Which of 13 crystals that contain magnesium has a minimum optical phonon frequency of 100 cm⁻¹, within 5 cm⁻¹? The minimum optical phonon frequency is calculated with PET-OMAD-S in UPET, one candidate at a time.

Values of the bulk modulus from earlier calculations are collected below for all candidates.

```
candidate	bulk modulus (GPa)
NaMgBi (P4/nmm)	24
MgSiSe3 (R-3)	67
MgInAg2 (Heusler)	76
MgZn3Te2S2 (P3m1)	55
Mg3ZnGe2O8 (R-3m)	171
MgSiS3 (R-3)	85
Mg2AlAuTe4 (I-42m)	43
Ca2Mg4Bi3Sb (P3m1)	37
CaMgTe4 (P2_1/c)	35
SrMg2As2 (P-3m1)	48
LiMgN (half-Heusler)	103
MgCdSe2 (R3m)	49
MgZn2TeSe2 (P3m1)	51
```

Guiding the choice here is a trend from earlier results for crystals that contain magnesium, in which a higher bulk modulus mostly comes with a higher minimum optical phonon frequency. First, MgCdSe2 is calculated, giving 38 cm⁻¹. Too low. Next comes MgSiSe3, whose bulk modulus is higher at 67 GPa, and it gives 100 cm⁻¹. This is within the tolerance of the target, so this crystal is the one sought.